For HfN (rock salt), we seek the share of N replaced by C that yields a density of 13.2 g/cm³ to within 0.1 g/cm³, by means of PBE calculations in CP2K. No settings other than 0, 25, 50, 75 and 100 % were included in the calculations.

An initial run at 100 % yields 12.7 g/cm³. The starting setting lay at the end of the available range and produced a value that was too low. Only settings on one side are thus admissible, and 75 %, tested next, gives 12.9 g/cm³. The last step moved in the right direction but not far enough, so the next run is at 25 %, further along. It gives 13.5 g/cm³. The last two runs, joined by a straight line, indicate a setting of about 50 %. The nearest available choice is 50 %, returning 13.2 g/cm³. The search is complete: 50 % gives 13.2 g/cm³, meeting the target after four runs.